The question here is which pressure brings the density of Si5Ge2 (Cm) to 3.30 g/cm³ within 0.01 g/cm³. It is answered with Tersoff calculations in LAMMPS. The choice is limited to 0, 1, 2 and 3 GPa, because runs were possible only at these settings.

At 0 GPa, the first calculation gives 3.27 g/cm³. Up to this point the value was too low. It is known that pressure raises the density, so the search moved to 2 GPa and obtained 3.34 g/cm³. The last two runs give a linear estimate of about 0.9 GPa. The nearest setting to this is 1 GPa, where the result is 3.30 g/cm³. The result lies close enough to 3.30 g/cm³ to count as a match, and the search stopped here.